### Crystals that contain magnesium: selection by band gap

Search across 10 crystals that contain magnesium. Target band gap: 3.39 eV ± 0.09 eV. Each candidate is run with HSE06@PBE in GPAW 26.7.0. Geometry came from a prior PBE relaxation. The table lists the known mean atomic mass of each candidate.

```
candidate    structure  mean atomic mass (u)
MgZn2O3           C222                    34
Mg2SeS          Pmn2_1                    40
Ca2Mg4Bi3Sb         Cm                    93
Mg3ZnSn2O8        R-3m                    36
Mg2ZnCdO4           Pm                    36
Mg2ZnCdTe4          Pm                    92
Mg3Cd5O8            Pm                    48
NaLaMgMoO6       F-43m                    38
MgPb4Te2Se3         Cm                   135
MgZn2TeS2         Imm2                    58
```

For crystals that contain magnesium, a higher mean atomic mass has mostly gone with a smaller band gap in earlier results. That trend steers the selection. Starting with NaLaMgMoO6, the band gap comes out as 3.76 eV. The result is above target, so Mg3Cd5O8, with a higher mean atomic mass of 48 u, is next. It gives 1.90 eV. Linear estimate: mean atomic mass near 40 u. Mg2SeS, at 40 u, is nearest among those left and gives 3.55 eV. Search closed without a match. From the results so far and the selection rule, the wanted crystal should have a mean atomic mass between 40 u and 48 u, but none of the untried candidates falls in that range. Closest result: 3.55 eV for Mg2SeS.